Sought: the biaxial strain in the (001) plane at which Sc4InB2N7 (Cm) has a band gap of 0.81 eV, within 0.01 eV. Calculated with PBE in GPAW 26.7.0. The settings open to calculation are -1, -0.5, 0, +0.5 and +1 %, and no others.

First run at 0 %: 0.90 eV. This is too high, and one run does not show which way to go. A second run at -0.5 % gives 0.84 eV. Right direction, too short a step. The next run, at -1 %, gives 0.77 eV. Between the neighbouring settings -1 % and -0.5 % the result passes 0.81 eV without either coming within the tolerance. The nearest result is 0.84 eV, for -0.5 %. A straight line between the two gives the target at about -0.71 %.